For AlAg (Pmmn), the biaxial strain in the (010) plane is sought at which the density equals 6.66 g/cm³ within a tolerance of 0.01 g/cm³. The calculations are done with PBE in CP2K. Calculations can be carried out only at the following settings: -1.2, 0, +1.2 and +2.4 %.

Starting at 0 %, the calculation gives 6.60 g/cm³.

It is known that stretching a crystal usually lowers its density. As the value so far is too low, the next setting lies on the side this indicates, and the run at -1.2 % gives 6.66 g/cm³. The result agrees with the target of 6.66 g/cm³ within the tolerance, so the search is complete after two runs.